We require a crystal, from 10 crystals of space group P4/mmm, whose density is 5.373 g/cm³ (tolerance 0.300 g/cm³). Each candidate is calculated in turn with VASP at the PBEsol level. For guidance, the mean atomic mass of each candidate, already known, is tabulated below.

```
candidate  mean atomic mass (u)
NaB                          17
LaBi                        174
Na3Cl                        26
ZnPt                        130
SbAsSe4                      85
MgSi                         26
YbY                         131
FeSi2                        37
MgCd                         68
NiGe                         66
```

Past results for crystals of space group P4/mmm suggest that a higher mean atomic mass mostly means a higher density, and this is used to guide the search.

Starting with NaB, the density comes out at 2.189 g/cm³.

Next comes NiGe, chosen for its higher mean atomic mass of 66 u because the last result was too low, and it yields 8.667 g/cm³.

From the last two results, a linear estimate puts the target at a mean atomic mass of roughly 41 u. Among those left, FeSi2 is nearest with 37 u. It yielded 5.078 g/cm³.

The result lies within tolerance of the target of 5.373 g/cm³, so the search closes with this crystal.